# Search for a target band gap among crystals of space group I-4

The aim is a crystal among 12 crystals of space group I-4 whose band gap is 3.9 eV, within 0.1 eV. The band gap is obtained with r2SCAN+D3(BJ) in the unnamed plane-wave code for one candidate after another. For each candidate, the volume per atom is known from earlier calculations:

\begin{tabular}{lr}
\hline
candidate & volume per atom (Å³) \\
\hline
Hf2SiGeO8 & 9.96 \\
BeCdSn2P4 & 22.20 \\
CaMgAlAgS4 & 23.40 \\
NbSbS4 & 28.07 \\
Ga2CdTe4 & 32.01 \\
AlGaIn2N4 & 12.90 \\
ZrHf2TiO8 & 10.86 \\
LiIn2AgS4 & 23.29 \\
CuAg2PS4 & 19.53 \\
SrCaZrTiO6 & 12.39 \\
ScNbS4 & 26.99 \\
HfGe5N8 & 11.86 \\
\hline
\end{tabular}

For crystals of space group I-4, earlier results link the volume per atom to the band gap: where the volume per atom is larger, the band gap is mostly smaller. The choice of candidates follows this. HfGe5N8 comes first and gives a band gap of 2.0 eV. Since the value is below the target, Hf2SiGeO8 is chosen for its smaller volume per atom of 9.96 Å³. Its result is 5.3 eV. The last two results, joined by a straight line, point to a volume per atom of about 10.77 Å³. ZrHf2TiO8, at 10.86 Å³, is the closest left and gives 3.9 eV. The search ends with this crystal, which meets the target of 3.9 eV after three runs.